Searching crystals of four elements for a target minimum direct gap

This search asks which of 11 crystals of four elements has a minimum direct gap of 2.45 eV, within 0.10 eV. We calculate the minimum direct gap with LAK in VASP 6.6.1, one candidate at a time. We take the crystal structures from relaxations carried out with PBE.

Below, we list the mean atomic mass that is already known for each candidate.

| candidate | mean atomic mass (u) |
|---|---|
| CsPbBr2Cl (P4/mmm) | 107.1 |
| Sr2HfTiO6 (Amm2) | 49.8 |
| Ti2SnPb3O9 (P4/mmm) | 65.3 |
| SrCaTi2O6 (P4/mmm) | 31.9 |
| Ca2ScTaO6 (Pmm2) | 40.2 |
| La2Al3BiO9 (Cmmm) | 47.4 |
| Ru2Sb2TeS (P2_1) | 100.9 |
| Cs2InAuCl6 (Pmn2_1) | 79.0 |
| SrHfAl2O6 (Imm2) | 41.6 |
| MgCdSeS (R3m) | 61.9 |
| ScTaSn2O6 (Pmm2) | 55.9 |

For crystals of four elements, earlier results link a higher mean atomic mass to a smaller minimum direct gap in most cases, and the choice of the next candidate follows this trend.

We start with Ti2SnPb3O9, whose minimum direct gap comes out as 2.31 eV. That is too low, so the next candidate has a lower mean atomic mass: MgCdSeS, at 61.9 u. It gives 2.49 eV. With this result inside the tolerance, the search is complete.